The task is to find the share of Sn replaced by Ge at which the lattice parameter c of SnO2 (rutile) reaches 2.98 Å, within 0.02 Å. This is answered by calculations with PBEsol in VASP. Runs are possible at 0, 25, 50, 75 and 100 %, and at no intermediate or other setting.

Starting at 0 %, the calculation gives 3.22 Å. The first run, at the extreme setting, gave a value that was too high, which leaves only one direction open. The run at 25 % comes next and yields 3.14 Å.

Drawing a straight line through the last two points puts the target near 75 %. The next run is therefore made at 75 %, the nearest available setting, and gives 2.97 Å. This is within the tolerance, and the search ends here.